We wanted to find the biaxial strain in its plane at which InS (single layer) had an ionisation energy of 6.396 eV, give or take 0.020 eV. For that we ran PBEsol in VASP 6.6.1. Only the settings 0, +1.5, +3 and +6 % are admissible for the calculations.

We started at +1.5 % and got 6.301 eV.

The value so far was too low. One point could not tell us the direction, so a second run at +6 % was needed, and it gave 6.059 eV.

A straight line through the last two runs reached the target at about −0.3 %. The nearest setting available was 0 %, and it gave 6.398 eV.

This was close enough to 6.396 eV, so no further runs were needed.